## Finding the strain along [100] under uniaxial stress that gives ZrTiPb2O6 (P4mm) a wanted mean nearest-neighbour distance

We want the mean nearest-neighbour distance of ZrTiPb2O6 (P4mm) to be 2.056 Å, within 0.001 Å, and vary the strain along [100] under uniaxial stress to get there. The calculations use PET-OMat-S in UPET. Possible runs are restricted to the settings -0.8, 0, +0.8 and +1.6 %.

Run 1 is at 0 %. It gives 2.049 Å. The value so far is too low. Since stretching a crystal usually moves its atoms apart, the next setting should lie on the side that corrects this, so the next run uses +0.8 %. It gives 2.053 Å. A linear estimate through the two latest runs points to about +1.40 %. Taking the nearest setting, +1.6 %, we obtain 2.056 Å. This is within the tolerance, so the search stops here.